Which of 13 films that contain oxygen has an electron affinity of 3.987 eV, within 0.100 eV? The electron affinity is calculated for one candidate at a time. The calculations use PBE+D3 in GPAW. Before these calculations, the structures were relaxed. The method for that step was PBE. The table below shows the band gap for each candidate. These values come from earlier calculations.

```
candidate     crystal structure                    film  band gap (eV)
Si2SeO3(001)                  –  7 Å, Se at the surface            2.4
Al2O3(0001)                R-3c                   4.4 Å            3.4
BeO(100)               P4_2/mnm                  11.6 Å            5.7
Ga2O3(100)                 C2/m                  12.1 Å            2.0
CdSnO3(100)                C2/m                  17.4 Å            0.8
ZnO(001)              rock salt                  13.0 Å            0.7
MgO(110)              rock salt                   7.5 Å            1.9
AlGaO3(0001)                R-3                   4.5 Å            2.7
BAsO4(100)                  I-4                   6.9 Å            3.3
Ge2N2O(010)              Cmc2_1                  11.7 Å            1.7
ZnSn2O5(001)               Cmcm                  15.6 Å            0.6
SiO2(100)                rutile                   8.5 Å            4.6
Si2SO3(001)                   –   7 Å, S at the surface            2.9
```

The choice is guided by earlier results. In films that contain oxygen, the band gap and the electron affinity mostly move in opposite directions. A larger band gap points to a smaller electron affinity.

The search begins with ZnSn2O5(001). The electron affinity is 5.856 eV. The result is above the target. A crystal with a larger band gap is needed. AlGaO3(0001) has a band gap of 2.7 eV, and it gives 3.242 eV. Draw a straight line through the last two results. It reaches the target near a band gap of 2.1 eV. The closest remaining candidate is Ga2O3(100), with 2.0 eV. Its result is 5.049 eV. Use a straight line through the two latest results. It suggests a band gap of about 2.4 eV. The nearest candidate left is Si2SeO3(001), at 2.4 eV. It gives 4.034 eV. That is close enough to 3.987 eV. So this crystal is the answer. It took four runs.